This entry seeks the biaxial strain in the (001) plane at which Ba2ZrHfO6 (Fm-3m) has an in-plane stress of 2.9 GPa. A deviation of 0.4 GPa is accepted. The runs use PBEsol in VASP. The permitted settings are -1, -0.5, +0.5 and +1 %. Runs at other settings are not possible.

The search starts at -0.5 %. The value there is -1.9 GPa. The result up to now is too low. The relevant fact is that more stretching needs more tensile stress. This points toward +1 %. At +1 % the value is 3.6 GPa. The results at -0.5 % and +1 % bracket the target. A run at +0.5 % lies between them. Its value is 1.8 GPa. The results for +0.5 % and +1 % straddle 2.9 GPa. The two settings are neighbours, so no setting lies between them. Neither result is close enough. The closest setting is +1 %, with a value of 3.6 GPa. The target would be reached at about +0.81 % on a straight line.